Tuning the transverse strain of NaFeF3 (Cmcm) by strain along [010] under uniaxial stress

Using VASP and PBEsol, a series of runs was performed on NaFeF3 (Cmcm) to locate the strain along [010] under uniaxial stress at which its transverse strain equals 0.4 % within 0.1 %. Calculations are available only at -2, -1, +1 and +2 %.

Starting at -2 %, the calculation returns 0.8 %. The result up to this point is too high. Given that a crystal that is stretched in one direction usually shrinks across it, the setting -1 % is taken next, and it gives 0.4 %. This value meets the target within the tolerance, and the search is therefore complete.